### Which of the crystals that contain titanium has the formation energy we need

This search covers 13 crystals that contain titanium and looks for a formation energy of -0.752 eV/atom within 0.070 eV/atom, using r2SCAN as implemented in the unnamed code for one candidate after another.

For each candidate, the mean nearest-neighbour distance is known from earlier calculations and is given in the following table.

| candidate | structure | mean nearest-neighbour distance (Å) |
|---|---|---|
| ZrTiN | Pmn2_1 | 2.14 |
| TiNbAl12W2 | I4/mmm | 2.69 |
| Ti2N | P-31m | 2.09 |
| ZrTi3N4 | Cmmm | 2.14 |
| Ti2FeSe2S2 | C2/m | 2.39 |
| Ti2Al2Cu2PtRh | P-4m2 | 2.63 |
| Ti3CdC | Pm-3m | 2.29 |
| Ti2AlNi2P | R3m | 2.38 |
| Ti4O | Pm-3m | 2.25 |
| ZrTiO4 | Pmn2_1 | 1.89 |
| TiTaNbRu3 | P4mm | 2.67 |
| TiNiSi4 | R-3m | 2.35 |
| Ti2N2O | Cmc2_1 | 1.85 |

A useful guide for crystals that contain titanium: in earlier results, a larger mean nearest-neighbour distance mostly came with a higher formation energy. We choose candidates with this in mind.

First up is ZrTiO4, with a result of -3.382 eV/atom.

The result is below the target. We move to a larger mean nearest-neighbour distance and pick TiNbAl12W2 (2.69 Å), which gives -0.321 eV/atom.

From the two latest results, a straight line gives a mean nearest-neighbour distance of roughly 2.58 Å. Among those left, Ti2Al2Cu2PtRh is nearest with 2.63 Å, and its result is -0.727 eV/atom.

That is close enough to -0.752 eV/atom, and this crystal is the one we were after.